We wanted to find the biaxial strain in the (0001) plane at which ZnGeAsP (R3m) had a mean nearest-neighbour distance of 2.4002 Å, give or take 0.0010 Å. For that we ran PBE in GPAW. Only the settings -1, 0, +1 and +2 % are admissible for the calculations.

Our first try was at 0 %, which came out at 2.4084 Å.
At this point the value was too high. We knew that stretching a crystal usually moves its atoms apart, so we moved to −1 %, which gave 2.4000 Å.
So we had hit the target within the tolerance and stopped.